Which of the crystals of space group I4/mmm that contain ruthenium has the elastic constant C13 we are after?

The search is for one of 16 crystals of space group I4/mmm that contain ruthenium with an elastic constant C13 of 118.7 GPa, give or take 5.0 GPa. Each candidate is calculated in turn with PBEsol in VASP.

The table below collects the formation energy of each candidate, taken from earlier calculations.

| candidate | formation energy (eV/atom) |
|---|---|
| NiCu2Ru | 0.289 |
| Nb2Ru | −0.175 |
| YRu2Si2 | −0.932 |
| ZrRu2Si2 | −0.810 |
| SrRu2As2 | −0.665 |
| LaRu2P2 | −1.090 |
| Al2Ru | −0.664 |
| LaRu2As2 | −0.781 |
| NiRu2Si6 | −0.389 |
| BaRu2As2 | −0.695 |
| LuRu2Si2 | −0.885 |
| CaRu2P2 | −0.975 |
| SrRu2P2 | −0.955 |
| Ru2Ge3 | −0.096 |
| Al3Ru2 | −0.679 |
| PtRhRu2 | 0.046 |

Previous results give us a rule of thumb for crystals of space group I4/mmm that contain ruthenium. When their formation energy is higher, their elastic constant C13 is mostly higher too, and this guides the choice.

First up is CaRu2P2, and its elastic constant C13 is 58.7 GPa. That falls short of the target, which points to a higher formation energy. The choice is NiRu2Si6, with a formation energy of −0.389 eV/atom, and it comes out at 170.5 GPa. The linear estimate from the last two results is a formation energy of about −0.661 eV/atom. That makes Al2Ru, with −0.664 eV/atom, the nearest remaining match, and it gives 117.3 GPa. That settles it: this crystal is the one we were after.